At which share of N replaced by P does the mean nearest-neighbour distance of WN2 (P-6m2) come to 2.2605 Å, within 0.0300 Å? I tried to answer this with r2SCAN calculations in the unnamed plane-wave code. I could only run the calculations at 0, 25, 50, 75 and 100 %, so the answer has to come from those settings.

I started at 50 % and got 1.8370 Å. Since the value is too low and one run cannot show the direction, I added a run at 0 %. It gives 1.6400 Å. That made things worse, so the next run is at 100 %, on the opposite side. It gives 2.2607 Å. This falls within the tolerance, and I stopped there.